In this exercise, the biaxial strain in the (001) plane is varied until the density of W2MoSi6 (C222) lies within 0.01 g/cm³ of 8.50 g/cm³. The density is calculated with rev-vdW-DF2 in VASP 6.6.1. You may choose from -1, -0.5, 0, +0.5 and +1 %, and no other settings are possible.

The search begins at -1 %, which gives 8.73 g/cm³. So far the result is too high, and it is known that stretching a crystal usually lowers its density. The search therefore continues with -0.5 % and obtains 8.67 g/cm³.

Drawing a straight line through the last two results gives an estimate of about +0.92 %. We run at +1 %, the nearest available setting, and get 8.50 g/cm³. With this, the result is within the tolerance and we stop after three runs.

All the runs from this section are collected in the following table, in the order they were carried out.

| strain (%) | density (g/cm³) |
|---|---|
| -1 | 8.73 |
| -0.5 | 8.67 |
| 1 | 8.50 |